# Finding the pressure that gives HgSe (zinc blende) the desired volume per atom

The search described below seeks the pressure at which HgSe (zinc blende) has a volume per atom of 27.271 Å³, within 0.200 Å³, with every run done with AM05 in Quantum ESPRESSO 7.5. Runs are available at 0, 2, 4, 6 and 8 GPa and at no other settings, which means the setting in question can only be one of these.

Starting at 0 GPa, the calculation gives 29.095 Å³. It is known that pressure lowers the volume per atom. With the current value too high, this pointed the search toward 4 GPa, and the run there gave 27.151 Å³.

After two runs, the setting 4 GPa gives 27.151 Å³ and thus meets the target of 27.271 Å³. By interpolation between the runs, exactly 27.271 Å³ would fall at about 3.75 GPa.